Among 14 crystals that contain chlorine, we look for one with a density of 3.390 g/cm³, within 0.080 g/cm³. The density is calculated with r2SCAN+rVV10 in the unnamed code for one candidate after another.

Before any calculation, we already know the mean atomic mass of each candidate, as listed below.

```
candidate           mean atomic mass (u)
RbFeCl3 (P6_3/mmc)                 49.53
Ga2NCl (P-6m2)                     47.23
HfCl4 (P2/c)                       64.06
Y2Cl3F3 (P-6m2)                    42.64
ScCl3 (R-3)                        37.83
ScPbPCl2 (P-6m2)                   70.81
Sr5Br8Cl2 (P4/n)                   76.55
SiHCl2 (P2_1/c)                    25.00
Li2ReCl6 (R-3)                     45.87
TeH5C9ClO (P-1)                    17.19
Y2Bi2SbCl (P3m1)                  125.50
KMnAgCl6 (P312)                    46.07
CoCl2 (CdI2 type)                  43.28
CaMgCl4 (C2/m)                     34.36
```

To choose the next candidate, we use a trend seen in earlier results for crystals that contain chlorine: where the mean atomic mass is higher, the density is mostly higher as well.

The search opens with ScCl3. Its density is 2.459 g/cm³. Since we are below the target, we choose a crystal with a higher mean atomic mass. HfCl4, at 64.06 u, gives 3.964 g/cm³. The last two results, joined by a straight line, reach the target at a mean atomic mass of roughly 54.06 u. RbFeCl3, with 49.53 u, is the nearest candidate left, and its result is 3.326 g/cm³. That is close enough to the target of 3.390 g/cm³, so this crystal is our answer.